We search 14 crystals that contain boron for a minimum direct gap of 9.0 eV, within 0.3 eV, calculating one candidate after another with r2SCAN in VASP 6.6.1. The atoms sit where a prior PBEsol relaxation put them. Here is the mean atomic mass of every candidate, which we know beforehand.

| candidate | structure | mean atomic mass (u) |
|---|---|---|
| SiPbB2O6 | R-3 | 35.29 |
| SnPbB2O6 | R-3 | 44.35 |
| AlBN2 | R-3m | 16.45 |
| AlBN2 | R3m | 16.45 |
| LuAl2BO6 | R32 | 33.57 |
| BPO4 | P3_121 | 17.63 |
| AlB2SbP2 | P3m1 | 38.72 |
| AlBAs2 | P-4m2 | 46.91 |
| Al2GaB2N5 | Cm | 21.53 |
| InBN2 | R3m | 38.41 |
| B4As2PN | P-42m | 29.76 |
| BN | wurtzite | 12.41 |
| CsMo2BO8 | P-3m1 | 38.63 |
| GaBP2 | P3m1 | 35.62 |

We can use what is known for crystals that contain boron. In earlier results, those with a higher mean atomic mass mostly had a smaller minimum direct gap, so that is how we pick.

For B4As2PN, the first candidate, the minimum direct gap is 0.7 eV. Too low. We move to a lower mean atomic mass and take BN, with 12.41 u, which gives 9.0 eV. The search stops with this crystal, since it is the one we were looking for.